Searching crystals that contain sulfur for a target maximum zone-centre phonon frequency without LO shift

Which of 13 crystals that contain sulfur has a maximum zone-centre phonon frequency without LO shift of 296.1 cm⁻¹, within 10.0 cm⁻¹? The maximum zone-centre phonon frequency without LO shift is calculated with LDA in CP2K 2026.2, one candidate at a time.

The table below lists each candidate with its mean atomic mass, which is known in advance.

```
candidate,structure,mean atomic mass (u)
Cd2Hg2SeS3,P3m1,100.1
ZnCdSeS,R3m,72.2
Hg2TeS,P4/mmm,140.2
YGaCu2S4,I-4,51.7
Ge3Te2S,I4/mmm,84.2
Bi4Te4SeS,P2/m,145.7
Zn3PbS4,P3m1,66.4
Fe2SeS,Pmc2_1,55.7
SnPb2TeS2,Immm,120.8
CdSiS2,P-6m2,51.2
Ga4Te2SeS,P3m1,80.6
Ca2Si2Te3S3,C2/m,61.5
GaTlCu2S4,I-4,66.2
```

Earlier data on crystals that contain sulfur show a tendency that helps here. Those with a higher mean atomic mass mostly have a lower maximum zone-centre phonon frequency without LO shift, and the next candidate is chosen accordingly. For Zn3PbS4, the first candidate, the calculated maximum zone-centre phonon frequency without LO shift is 345.2 cm⁻¹. The value is too high. A higher mean atomic mass should help, so Ga4Te2SeS (80.6 u) is next. Its result is 302.6 cm⁻¹. That is within the tolerance of the target, and this crystal is the one we wanted.